In search of the right pressure: the minimum direct gap of ZrHf2TiO8 (R3m)

For ZrHf2TiO8 (R3m), I searched for the pressure that sets its minimum direct gap to 2.448 eV, within 0.004 eV, using r2SCAN in the unnamed plane-wave code. The settings available to me were limited to 0, 2, 4, 6 and 8 GPa.

At 0 GPa, the result is 2.406 eV. Because I had started at an extreme setting and fallen short, there was only one direction left to go. I moved to 4 GPa and obtained 2.447 eV. This is within the tolerance, so the search is over.